### Finding the strain along [110] under uniaxial stress that gives MnSi (P2_13) the wanted volume per atom

Goal: a volume per atom of 11.742 Å³ for MnSi (P2_13), within 0.010 Å³, by tuning the strain along [110] under uniaxial stress. Calculations: PBE in GPAW. I can only run the calculations at 0, +1, +2 and +3 %.

I started at +1 % and got 11.673 Å³. So far the result is too low. I know that stretching a crystal usually gives it more volume, so the next setting to try was +3 %. It gave 11.804 Å³. A straight line through the last two runs reaches the target at about +2.1 %. The nearest setting available is +2 %, which gives 11.738 Å³. Good enough: the result is within tolerance, and I made three runs in total.